Screening crystals that contain aluminium for a target Debye temperature

To find which of 10 crystals that contain aluminium has a Debye temperature of 455 K within 7 K, candidates are calculated one at a time with PBEsol in the unnamed code.

Already available for all candidates is the mean atomic mass, listed here:

| candidate | structure | mean atomic mass (u) |
|---|---|---|
| Al4GeSb2Te | I-42m | 69.0 |
| AlFe6Ge2 | P-62m | 56.4 |
| Al2RhIr | P4/mmm | 87.3 |
| ScAlIn2O6 | P-6m2 | 39.8 |
| Ti4Al5Ag | P4/mmm | 43.4 |
| Nb4AlSiN2 | P-6m2 | 56.8 |
| Zr3Al3Cu2Pt | P-62m | 75.2 |
| TiAlCu2 | P4/mmm | 50.5 |
| Hf2Al3Ir | R-3m | 105.0 |
| Al2InAs2P | P3m1 | 58.3 |

Among crystals that contain aluminium, a higher mean atomic mass has mostly gone with a lower Debye temperature in earlier results, and the search uses this as a guide.

First, Al2RhIr is calculated. Its Debye temperature is 437 K. The value falls short of the target. Next is Zr3Al3Cu2Pt, which has a lower mean atomic mass (75.2 u), and it gives 417 K. The result for Zr3Al3Cu2Pt does not follow the rule of thumb and lies further from the target. Other factors besides the mean atomic mass play a part, and the search goes on. Since the value is too low, the search turns to a lower mean atomic mass, choosing Al4GeSb2Te (69.0 u). It gives 289 K. The result for Al4GeSb2Te moved away from the target, against the rule of thumb, so the mean atomic mass is not all that counts. The search continues. Since the value is too low, the search turns to a lower mean atomic mass, choosing ScAlIn2O6 (39.8 u). It gives 524 K. Joining the last two results with a straight line points to a mean atomic mass of roughly 48.4 u. Of those left, TiAlCu2, at 50.5 u, is nearest. It gives 454 K. This is the crystal the search was looking for, found after five runs.